Selecting from crystals of space group Imm2 that contain iridium by mean nearest-neighbour distance

The question here is which of 12 crystals of space group Imm2 that contain iridium has a mean nearest-neighbour distance of 2.533 Å, within 0.030 Å. The mean nearest-neighbour distance is calculated for one candidate at a time with PBEsol in VASP.

The table below gives the mean atomic mass of each candidate, which is available before the search begins.

```
candidate    mean atomic mass (u)
NbFeIr2O8                      55
NiPdIrSi6                      58
TiNbIr2O8                      54
NbVIr2O8                       55
NbRhIr2O8                      59
NiIrRuSi6                      58
VIr4W3                        171
NiIr5Si3Ge3                   110
Ir3Ru                         169
PtIr3                         193
CuIrF8                         41
IrRu3                         124
```

In earlier results for crystals of space group Imm2 that contain iridium, crystals whose mean atomic mass is higher mostly have a mean nearest-neighbour distance that is larger, which serves as a guide for the selection. Starting the search, PtIr3 is calculated first and gives 2.710 Å. This is too high, so the next candidate should have a lower mean atomic mass. The choice is Ir3Ru, whose mean atomic mass is 169 u, and it gives 2.677 Å. A linear estimate based on the last two results points to a mean atomic mass of about 64 u, so NbRhIr2O8, whose mean atomic mass of 59 u is nearest among those left, is calculated next. It gives 1.966 Å. With the last result too low, IrRu3 is chosen next for its higher mean atomic mass of 124 u. Its calculation gives 2.641 Å. Following a straight line through the previous two results, the target should lie at a mean atomic mass near 114 u. Of the crystals not yet calculated, NiIr5Si3Ge3 (110 u) is closest, giving 2.376 Å. The search ends here without a match. Taken together, the results so far and the rule that guided the search place the wanted crystal at a mean atomic mass between 110 u and 124 u, yet none of the untried candidates falls in that range. The closest result came from IrRu3, at 2.641 Å.